### Identification of a crystal with a prescribed mean nearest-neighbour distance among crystals of four elements

A mean nearest-neighbour distance of 2.046 Å, within 0.030 Å, is sought among 11 crystals of four elements. For this purpose, the candidates are calculated individually with SevenNet at the SevenNet-0 level. The candidates are listed below together with their mean atomic masses, which are known in advance.

| candidate | mean atomic mass (u) |
|---|---|
| AlGa5Sb5P (Cm) | 84.61 |
| Al2Ga4SbN5 (P3m1) | 43.72 |
| Fe2CoNi2Pt3 (Cmmm) | 109.16 |
| In5Sb2As2P (R3m) | 99.84 |
| LaMgInO4 (I4mm) | 48.86 |
| Fe2CoNiB4 (Pm) | 34.07 |
| Li2IrOsO6 (R-3) | 49.23 |
| Mg2ZnCdS4 (R-3m) | 44.33 |
| HfCd2SnO6 (R3) | 61.80 |
| BaSrGe2O6 (P4/mmm) | 46.62 |
| CaAg2SiO4 (I-42m) | 43.49 |

In earlier results for crystals of four elements, the mean atomic mass and the mean nearest-neighbour distance mostly increase together. This relation, limited to crystals of four elements, served as a guide in the search.

The calculation for BaSrGe2O6, chosen as the first candidate, gives 2.109 Å. A crystal with a lower mean atomic mass is required because the result lies above the target. CaAg2SiO4, with a mean atomic mass of 43.49 u, is calculated next and gives 1.925 Å. As the value falls short of the target, a candidate with a higher mean atomic mass is chosen, namely Mg2ZnCdS4 (44.33 u), which yields 2.616 Å. This result is too high, so a crystal with a lower mean atomic mass is taken next: Al2Ga4SbN5, with a mean atomic mass of 43.72 u. It gives 2.026 Å. This crystal is thus the one sought, and no further candidates were calculated. In total, four runs were made.